## Pressure and the density of Ru4SiGe (P-6m2)

The pressure is sought at which the density of Ru4SiGe (P-6m2) comes to 10.520 g/cm³, to within 0.010 g/cm³. Runs use PBEsol with VASP 6.6.1. The answer is limited to the computed settings, which are 0, 2, 4 and 6 GPa.

A first calculation at 0 GPa yields 10.445 g/cm³.
The value so far is too low. Since pressure raises the density, the next run uses 4 GPa, which gives 10.605 g/cm³.
By linear estimate from the last two runs, the target lies near 1.9 GPa. The run at 2 GPa, the closest setting available, gives 10.524 g/cm³.
This value is close enough to 10.520 g/cm³, so no further runs are needed. Total: three runs.